Calculations with MACE-MPA-0+D3(BJ) in MACE 0.3.16 were performed for one candidate at a time, in order to identify among 12 crystals of space group P-43m that contain oxygen one whose formation energy is -2.4264 eV/atom, within 0.1000 eV/atom. For each candidate, the volume per atom is known from previous calculations and is shown in the table below.

| candidate | volume per atom (Å³) |
|---|---|
| Hf3SnO8 | 11.092 |
| NbCu3O4 | 17.201 |
| Hf4SiGe3O16 | 24.858 |
| Hf4Si3GeO16 | 23.768 |
| Li3SbO4 | 19.029 |
| Zn3CdO4 | 13.143 |
| ZrHf3O8 | 10.989 |
| Mg3CdO4 | 12.928 |
| Hf3SiO8 | 10.428 |
| ZnCd3O4 | 15.342 |
| MgCd3O4 | 15.287 |
| Hf3TiO8 | 10.708 |

For crystals of space group P-43m that contain oxygen, earlier results indicate that the formation energy is mostly higher where the volume per atom is larger. This was taken into account when the candidates were chosen.

The calculation for ZrHf3O8, taken first, gave -3.6993 eV/atom. This result is too low, so a candidate with a larger volume per atom was taken next: NbCu3O4, with a volume per atom of 17.201 Å³. It gave -0.7860 eV/atom. The two most recent results, joined by a straight line, point to a volume per atom of roughly 13.703 Å³. Zn3CdO4, with 13.143 Å³, is the nearest remaining candidate, and its calculation gave -1.4461 eV/atom. This result is too high, so a candidate with a smaller volume per atom was taken next: Hf3SnO8, with a volume per atom of 11.092 Å³. It gave -3.2698 eV/atom. A straight line through the last two results indicates a volume per atom near 12.041 Å³. Among those left, Mg3CdO4 (12.928 Å³) is nearest and gave -2.3843 eV/atom. The search was accordingly concluded, this crystal being the one that was looked for.